The question for TaNbO5 (Pm) is at which biaxial strain in the (001) plane its band gap reaches 2.080 eV, within 0.030 eV. We answer it with PBE calculations in SIESTA. Before these calculations, the structures had already been relaxed with PBEsol. We can run the calculation at -1.6, -0.8, 0, +0.8 and +1.6 %, but not at settings between these values.

At 0 %, the starting point, the result is 1.702 eV. That is too low, and one run does not tell us which way to go, so we made a second run at −1.6 %. It gives 2.063 eV. That meets the target of 2.080 eV within the tolerance, which ends the search after two runs.